Which of 13 crystals that contain magnesium has an effective electron mass of 0.424 mₑ, within 0.020 mₑ? The effective electron mass is calculated with PBE in VASP, one candidate at a time. The table below gives the band gap of every candidate, taken from earlier calculations.

| candidate | band gap (eV) |
|---|---|
| MgZn5Te6 (Cm) | 1.15 |
| MgZnO2 (Pmmn) | 1.88 |
| MgCd3S4 (Amm2) | 1.46 |
| Mg4HfN4 (P-43m) | 2.29 |
| MgSO4 (Cmcm) | 5.51 |
| Mg2Zn5O7 (R3m) | 1.08 |
| Mg8As4BrCl3 (R-3m) | 0.70 |
| Mg4TeSeS2 (R3m) | 1.34 |
| SrCaMg2H8 (P-3m1) | 2.50 |
| Mg3B2Se6 (Pnnm) | 1.31 |
| MgZnAl4O8 (F-43m) | 4.31 |
| SrMgC2O6 (Pmc2_1) | 4.27 |
| Mg4CdTe5 (R3m) | 1.61 |

In crystals that contain magnesium, as earlier results show, the effective electron mass mostly rises with the band gap: a larger band gap goes with a larger effective electron mass. This guides the search.

The first candidate is Mg4CdTe5. Its effective electron mass comes out as 0.150 mₑ. The value lies below the target, so the next candidate needs a larger band gap. SrCaMg2H8, with 2.50 eV, gives 0.628 mₑ. A linear estimate through the last two points gives a band gap of about 2.12 eV. The nearest candidate still untried is Mg4HfN4, at 2.29 eV, and it gives 0.350 mₑ. Given the rule of the search and the results of three runs, the wanted band gap should be between 2.29 eV and 2.50 eV. No candidate that has not yet been tried has a value in that span, so the search ends without a match. The best result was 0.350 mₑ, for Mg4HfN4.